Which of 11 crystals of space group I4/mmm has a shear modulus of 61 GPa, within 6 GPa? The shear modulus is calculated for one candidate at a time, with PET-MAD-S 1.6 in UPET. The mean nearest-neighbour distance of every candidate is known from earlier calculations. Here they are.

```
candidate   mean nearest-neighbour distance (Å)
Nb2V3C5                                  2.1033
ZrHf2Ti2N5                               2.1876
Ca2As                                    3.0043
Ti3MoC4                                  2.1598
ZnCd2Br4F2                               2.3249
V2In                                     2.6419
PtBi2                                    2.9658
Sc2InN3                                  2.2282
Hf4TiN5                                  2.2058
Al4CuW                                   2.5818
Zr2N2O                                   2.0442
```

We can use a trend here. Earlier results for crystals of space group I4/mmm show that the shear modulus is mostly lower where the mean nearest-neighbour distance is larger. This points to the next candidate.

For Ti3MoC4, the first candidate, the calculation gives 163 GPa.

Too high. We move to a larger mean nearest-neighbour distance and pick V2In (2.6419 Å). The result is 65 GPa.

That is close enough to 61 GPa. The search ends after two runs.